We look for the biaxial strain in the (100) plane that gives Cd3HgSe4 (Pm) a density of 6.36 g/cm³, within 0.01 g/cm³. Each run is a PET-MAD-S 1.6 calculation in UPET 0.3.1. Runs were possible at a fixed set of settings only. These were -3.6, -2.4, -1.2 and 0 %.

A first calculation at 0 % gives 6.09 g/cm³. The search tries -2.4 % next and gets 6.26 g/cm³. The reason for this choice is simple. The value was too low, and stretching a crystal usually lowers its density. A straight line through the last two runs hits the target at about -3.8 %. The nearest available setting is -3.6 %. It gives 6.36 g/cm³. The target is reached, and the search ends after three runs.